The goal here is to find, among 9 crystals of the Cu3Au type that contain platinum, one with a volume per atom of 15.13 Å³, within 0.10 Å³. Candidates were calculated one after another with rSCAN in VASP 6.6.1.

Below are the candidates with their mean atomic mass, a property known in advance.

```
candidate  mean atomic mass (u)
Al3Pt                      69.0
LuPt3                     190.1
Ni3Pt                      92.8
InPt3                     175.0
Fe3Pt                      90.7
ScPt3                     157.5
YPt3                      168.5
FePt3                     160.3
PtRu3                     124.6
```

Earlier data on crystals of the Cu3Au type that contain platinum point the way here. Those with a higher mean atomic mass mostly show a larger volume per atom.

The search begins with ScPt3, which gives 15.80 Å³.

The result lies above the target. We therefore moved to a lower mean atomic mass and tried Ni3Pt (92.8 u), which gives 11.87 Å³.

Too low, so we looked for a higher mean atomic mass. The choice is PtRu3, whose mean atomic mass is 124.6 u, and the result is 13.92 Å³.

The search ends without a crystal to report. Its rule and the results so far say the mean atomic mass should lie between 124.6 u and 157.5 u, yet every candidate left untried falls outside that range. The nearest result was 15.80 Å³, for ScPt3. The target had been 15.13 Å³, and three runs were made in total.